For Al2GaN3 (I4/mmm), I searched for the strain along [100] under uniaxial stress that gives a basal-plane lattice thermal conductivity at 300 K of 22.68 W/(m K), within 0.40 W/(m K). The runs used PBEsol in VASP. The settings available to me are 0, +1, +2 and +3 %, and nothing in between.

At 0 %, the first result is 31.38 W/(m K).

Since the first run already used a setting at the end of the range, there was nowhere to go but back. Its value had been too high. I moved to +2 %. That run gives 25.45 W/(m K).

A linear estimate through the last two runs points to about +2.9 %. +3 % is the nearest setting available, and it gives 22.84 W/(m K).

That is close enough to the target of 22.68 W/(m K), and I stopped there.